The aim is to find which of 13 crystals that contain gallium has a minimum direct gap of 4.6 eV, within 0.1 eV. The minimum direct gap is calculated for one candidate at a time with RPBE in GPAW 26.7.0. The calculations used crystal structures that had been relaxed beforehand with PBE. The following table gives the known mean atomic mass of each candidate.

```
candidate    structure  mean atomic mass (u)
Al2GaAsP2           Cm                    43
Ga5In3N8          P3m1                    50
YGa3O6              R3                    39
AlGaO3             R3c                    29
Sc3Al3Ga2N8       P3m1                    29
Al3GaS6             R3                    34
AlGaInN3            Cm                    42
Ga3In4BN8           Pm                    49
GaAlN2            P3m1                    31
Al2GaN3             Pm                    28
GaInP2            P3m1                    62
GaAlSb2           P3m1                    85
Al3GaO6             R3                    25
```

Earlier results for crystals that contain gallium show that those with a higher mean atomic mass mostly have a smaller minimum direct gap. This was used to guide the choice of the next candidate.

For the first candidate, Al2GaN3, the result is 3.1 eV.

The value lies below the target. The next candidate, Al3GaO6, has a lower mean atomic mass of 25 u and gives 4.7 eV.

The result matches the target of 4.6 eV within the tolerance, so this crystal is the one sought.